# A search among crystals of space group Amm2 for a target band gap

The question considered here is which of 16 crystals of space group Amm2 reaches a band gap of 1.41 eV to within 0.10 eV. Calculations in CP2K 2026.2 with PBE address it, candidate by candidate.

Values of the mean atomic mass, available beforehand for every candidate, are collected in the table below.

\begin{tabular}{lr}
\hline
candidate & mean atomic mass (u) \\
\hline
Cs5LiS6 & 72 \\
Ni2Pd3PtSi3 & 80 \\
NaTaO3 & 50 \\
Zr3TiO8 & 37 \\
ZrWO5 & 51 \\
Cd2SeSO8 & 39 \\
MgTa2SnO8 & 53 \\
CrW2As2C & 97 \\
Li2NbBiO6 & 41 \\
Zr2HfSnO8 & 51 \\
ZrHf2Ti3C2N4 & 56 \\
Nb3Zn4W3 & 109 \\
CrW2CN2 & 77 \\
NbPb2BiO6 & 81 \\
Ta2MoCN2 & 83 \\
CaTiSeO2 & 40 \\
\hline
\end{tabular}

As earlier results for crystals of space group Amm2 show, those with a higher mean atomic mass mostly have a smaller band gap, and this relationship informs the order in which candidates are examined. As the first candidate, NaTaO3 is calculated, yielding a band gap of 2.36 eV. This value is too high, so a crystal with a higher mean atomic mass is considered next: Cs5LiS6, whose mean atomic mass is 72 u. It gives 1.42 eV. The deviation from the target lies within the tolerance. This crystal is accordingly the one sought, found after two runs.